## Share of Ag replaced by In needed for the target density of Ag (hcp)

At which share of Ag replaced by In does the density of Ag (hcp) come to 10.130 g/cm³, within 0.100 g/cm³? We answer this with HSE06 calculations in the unnamed plane-wave code. Calculations can be run at 0, 37.5, 50, 87.5 and 100 % and at no other settings.

The first run, at 87.5 %, gives 7.393 g/cm³. This is too low, and one run does not show which way to go, so a second run follows at 37.5 %. It gives 9.377 g/cm³.

Right direction, too short a step. We continue to 0 % and get 10.067 g/cm³. The target, 10.130 g/cm³, is met within tolerance. Search complete.

The runs described above are collected below in the order they were carried out.

\begin{tabular}{lr}
\hline
share replaced (\%) & density (g/cm³) \\
\hline
87.5 & 7.393 \\
37.5 & 9.377 \\
0 & 10.067 \\
\hline
\end{tabular}